Which biaxial strain in the (0001) plane gives TiMoGe2 (P-6m2) a mean nearest-neighbour distance of 2.6207 Å, within 0.0005 Å? We find out by calculation with r2SCAN in VASP 6.6.1. Only the settings 0, +0.8, +1.6 and +2.4 % are open to us.

At 0 %, the first run yields 2.6311 Å. The search starts at the edge of the range of settings. That first value is already too high. So every remaining candidate lies on one side. Next comes +1.6 %. The result is 2.6229 Å. By a linear estimate, the target lies at about +2.03 %. The nearest setting available is +2.4 %, which yields 2.6206 Å. The target was 2.6207 Å. This result lies within the tolerance, so we stop after three runs.